## Finding the pressure that gives GaAs (zinc blende) a chosen longitudinal speed of sound

The aim here is to find the pressure that gives GaAs (zinc blende) a longitudinal speed of sound of 5.13 km/s within 0.02 km/s. All calculations were done with PBEsol in VASP. Only 0, 2, 4 and 6 GPa can be used as settings.

I started at 0 GPa, which gives 4.90 km/s. The value from the first run, taken at an end of the range, was too low. The settings left to try all lie on the same side of it. Of these, 2 GPa is next, with a result of 5.03 km/s.

A straight line through the last two runs reaches the target at about 3.5 GPa. The nearest available setting is 4 GPa, which gives 5.13 km/s. The value is within the tolerance, so the search was complete after three runs.